## Finding the strain along [110] under uniaxial stress at which Ga2CuAgSe4 (I-4) reaches a target volume per atom

Here the task is to tune the strain along [110] under uniaxial stress until the volume per atom of Ga2CuAgSe4 (I-4) is 22.713 Å³, within 0.009 Å³. The runs are done with PBEsol in VASP. In this exercise, calculations are limited to -2.25, -1.5, -0.75 and 0 %.

The first run, at −0.75 %, gives 22.832 Å³. At this point the result is too high, and stretching a crystal usually gives it more volume. The search therefore continues with −2.25 %, which yields 22.709 Å³. That meets the target of 22.713 Å³ within the tolerance, and the search ends. By interpolation, the setting for exactly 22.713 Å³ is about −2.201 %.